This part of the data set records a search for the share of Sn replaced by Ge that brings the band gap of Sn4Se3S5 (single layer) to 1.588 eV, to within 0.060 eV, using calculations with HSE06 in VASP 6.6.1. Structural relaxation was done in a separate, earlier step with PBEsol, and the values here were computed on the resulting structures. Runs can be carried out at 0, 25, 50 and 75 % and at no other settings.

The first run, at 50 %, gives 1.133 eV. This is too low, and a single run does not show which way to move, so a second run is made at 25 %, which gives 1.433 eV. Moving in the same direction as before, since the previous step fell short, the next run at 0 % yields 1.738 eV. Between the neighbouring settings 0 % and 25 % the result passes the target of 1.588 eV, but neither of them lands within the tolerance, and no setting satisfies the search. The nearest result belongs to 0 %, with 1.738 eV. Interpolating linearly between the two gives an estimate of about 12 %.